RuAs2 (Pnnm): finding the right biaxial strain in the (001) plane for a target mean nearest-neighbour distance

This search looks for the biaxial strain in the (001) plane that brings the mean nearest-neighbour distance of RuAs2 (Pnnm) to 2.43 Å (tolerance 0.01 Å). Calculations use PBEsol in VASP 6.6.1. The available settings are limited to -1, 0, +1 and +2 %, and the answer must be sought among these.

We started at +2 % and got 2.48 Å. With the value too high and knowing that stretching a crystal usually moves its atoms apart, we step over to 0 %. That run gives 2.43 Å. Good enough. At 0 % the result is 2.43 Å, so we stop here after two runs.